### Search for a target estimated Vickers hardness among crystals of three elements

The search covers 9 crystals of three elements, with the goal of an estimated Vickers hardness of 10.46 GPa to within 0.10 GPa. Candidates are calculated one by one with PET-OMat-S as implemented in UPET.

The table below lists the bulk modulus of each candidate, taken from earlier calculations.

```
candidate,bulk modulus (GPa)
Ga2InP3 (I-4m2),69.45
Ga2AsP (P-4m2),65.53
AlIn2N3 (I-4m2),139.36
Ga2InAs3 (I-4m2),55.14
Ga3In5Sb8 (I-4m2),38.14
Si3Ge4Sn3 (R3m),53.65
Ga4InP5 (R3m),71.27
Ga2InSb3 (I-4m2),40.02
AlGa5Sb6 (R3),44.31
```

The choice is guided by earlier results for crystals of three elements, in which a higher bulk modulus was mostly accompanied by a higher estimated Vickers hardness.

The calculation for Ga2AsP, the first candidate, gives 6.41 GPa. The value falls short of the target. The next choice is AlIn2N3, which has a higher bulk modulus of 139.36 GPa, and the calculation gives 10.47 GPa. That result is within the tolerance, so this is the crystal that was sought.